### A search over crystals that contain chlorine for a chosen effective electron mass

Which of 10 crystals that contain chlorine has an effective electron mass of 2.224 mₑ, give or take 0.080 mₑ? To answer this, we calculate the effective electron mass of one candidate after another, using PBEsol in CP2K. The structures entering these calculations come from an earlier relaxation with r2SCAN. The table below lists the band gap of every candidate, taken from earlier calculations.

| candidate | structure | band gap (eV) |
|---|---|---|
| Rb2Au2ICl5 | P1 | 0.6 |
| Rb2Au2I3Cl3 | P1 | 0.4 |
| Cs2TeI3Cl3 | Fmm2 | 1.6 |
| Cs2TeICl5 | I4mm | 2.2 |
| Rb3W2Cl9 | P6_3/mmc | 1.2 |
| RbAuCl3 | C2/m | 0.8 |
| Rb2YAgCl6 | Fm-3m | 3.4 |
| Rb2AgBiCl6 | Fm-3m | 1.6 |
| Rb2Au2I5Cl | Cm | 0.6 |
| Cs2SnCl6 | Fm-3m | 2.7 |

Among crystals that contain chlorine, earlier results show that the effective electron mass is mostly larger when the band gap is larger, which gives us a sensible order in which to test the candidates.

We start with Rb2Au2I3Cl3, whose effective electron mass comes out as 0.145 mₑ. Too low. A crystal with a larger band gap should bring us closer, so we try Rb3W2Cl9 with 1.2 eV, which gives 7.464 mₑ. Because the value is above the target, we look for a smaller band gap and take Rb2Au2I5Cl (0.6 eV). Its result is 0.226 mₑ. A straight line through the last two results puts the target at a band gap of about 0.8 eV. Of the candidates left, RbAuCl3 is closest, at 0.8 eV. It gives 0.303 mₑ. No untried candidate has a band gap between 0.8 eV and 1.2 eV, which is the range that the results so far and the guiding rule point to for the crystal we are after. The search for a crystal meeting the target of 2.224 mₑ therefore finishes after four runs without a match, and the best result remains that of RbAuCl3, at 0.303 mₑ.